In this example we wanted to know at which biaxial strain in the (001) plane the band gap of SiGe2SnO8 (P-1) reached 1.21 eV, within 0.01 eV. We answered this with PBEsol calculations in CP2K. We could only run calculations at -0.5, 0, +0.5 and +1 %, so we limited the search to these settings.

We started at +0.5 % and got 1.17 eV. That was too low. To learn which way the value changed, we ran a second calculation at -0.5 %, which gave 1.30 eV. We drew a straight line through the last two results. It crossed the target at about +0.19 %, so we ran the nearest available setting, 0 %, and got 1.24 eV. No available setting gave a value within the tolerance. The target of 1.21 eV was between the results for 0 % and +0.5 %, and since these two were neighbours, there was nothing left to test between them. We recorded 0 % as the closest, with 1.24 eV, and noted that a straight line between the two results crossed the target at about +0.21 %.